Tuning the density of MgNi2Te3 (P6_322) through the biaxial strain in the (0001) plane

To find the biaxial strain in the (0001) plane at which MgNi2Te3 (P6_322) attains a density of 7.25 g/cm³, within 0.01 g/cm³, we performed a series of PBEsol+SOC calculations with the unnamed code. Since runs are possible only at -1.6, -0.8, 0, +0.8 and +1.6 %, the answer is restricted to these values.

Starting at 0 %, we obtain 7.21 g/cm³.

It is known that stretching a crystal usually lowers its density. As the current result was too low, this pointed to -0.8 % as the next setting, and the run there gave 7.25 g/cm³. The result is thus within the tolerance, and the search concluded after two runs in total.